What biaxial strain in the (001) plane gives SnSiO4 (Pmn2_1) a density of 5.726 g/cm³, within 0.005 g/cm³? PBE calculations in VASP 6.6.1 provide the answer. Calculations are available only at -1, -0.5, 0, +0.5 and +1 %.

At +1 %, the first run gives 5.646 g/cm³. +0.5 % comes next and gives 5.673 g/cm³. It was chosen because the value so far is too low and stretching a crystal usually lowers its density. A linear estimate from the last two runs puts the target near −0.48 %. The closest available setting is −0.5 %, which gives 5.727 g/cm³. This meets the target of 5.726 g/cm³ within the tolerance after three runs.

The table below lists all runs in the order in which they were made.

| strain (%) | density (g/cm³) |
|---|---|
| 1 | 5.646 |
| 0.5 | 5.673 |
| −0.5 | 5.727 |